### Pressure as a route to a target density in TlBiSe2 (R-3m)

Calculations with r2SCAN in VASP serve to find the pressure that brings the density of TlBiSe2 (R-3m) to 8.85 g/cm³, to within 0.05 g/cm³. Calculations are available only at 0, 1.5, 3 and 6 GPa, so the answer must be chosen from these settings.

The first run, at 0 GPa, gives 7.86 g/cm³.

Because pressure raises the density, a value that is too low calls for a move to 3 GPa. That setting gives 8.39 g/cm³.

A straight line through the last two runs reaches the target near 5.6 GPa. The nearest available setting, 6 GPa, gives 8.82 g/cm³.

The target of 8.85 g/cm³ is thereby reached within the tolerance, after three runs in total.